Searching crystals of two elements for a target transverse speed of sound

The search covers 11 crystals of two elements, looking for a transverse speed of sound of 1.342 km/s with a tolerance of 0.200 km/s. Each candidate is calculated separately with AM05 in SIESTA.

For all candidates, the mean atomic mass is available beforehand:

```
candidate	structure	mean atomic mass (u)
MgAg	CsCl type	66.1
NbN	I4_1md	53.5
La2O3	P-3m1	65.2
InP	wurtzite	72.9
LiAl	Fd-3m	17.0
PbS	rock salt	119.6
YAu	CsCl type	142.9
NaPb3	Cu3Au type	161.1
ScN	rock salt	29.5
NiO	R-3m	37.3
BP	zinc blende	20.9
```

Earlier results for crystals of two elements show that those with a higher mean atomic mass mostly have a lower transverse speed of sound, and this guides the choice of candidates. For BP, the first candidate, the result is 7.325 km/s. With the result above the target, the search moves to a higher mean atomic mass and takes NaPb3 (161.1 u), which gives 1.110 km/s. Following a straight line through the two latest results, the target lies at a mean atomic mass near 155.9 u, so YAu (142.9 u), the nearest remaining candidate, is tried and gives 1.954 km/s. After three runs, the search stops short of its aim. The accumulated results and the guiding rule place the mean atomic mass of the wanted crystal between 142.9 u and 161.1 u. None of the remaining candidates lies in that interval, and the nearest value obtained was 1.110 km/s, for NaPb3.